**Finding the share of Si replaced by Ge that gives SiO2 (P6_322) the lattice parameter a we want**

The question was at which share of Si replaced by Ge the lattice parameter a of SiO2 (P6_322) reaches 5.1192 Å, within 0.0060 Å. I answered it with MACE-MPA-0 calculations in MACE 0.3.16. Runs are possible at 0, 25, 50, 75 and 100 % and at no setting in between.

The first run, at 50 %, gave 5.1535 Å. Since the value was too high and a single run gives no direction, I tried 100 % next and got 5.2352 Å. The last two runs, joined by a straight line, point to roughly 29 %. I used 25 %, the closest available, and it gave 5.1368 Å. A linear estimate from the last two runs gives about 12 %. Running at 0 %, the nearest setting available, gave 5.1090 Å. Neither of the adjacent settings 0 % and 25 % gets within the tolerance, although 5.1192 Å lies between what they give. The best of them is 0 %, with 5.1090 Å. By linear interpolation the target would be reached at about 9 %, which is not one of the available settings.